# Strain along [100] under uniaxial stress as a means to set the density of CoPtSi2 (Pmc2_1)

The question is at which strain along [100] under uniaxial stress the density of CoPtSi2 (Pmc2_1) reaches 10.04 g/cm³, within 0.01 g/cm³. Calculations with LDA in SIESTA 5.4.2 answer it. Runs are available only at -2.4, -1.2, 0, +1.2 and +2.4 %.

Starting at 0 %, the value is 10.02 g/cm³. So far the value is too low. It is known that stretching a crystal usually lowers its density. The search therefore moves to −1.2 %, which gives 10.05 g/cm³.

This is within the tolerance. The search ends here. Interpolating between the runs gives about −0.80 % for exactly 10.04 g/cm³.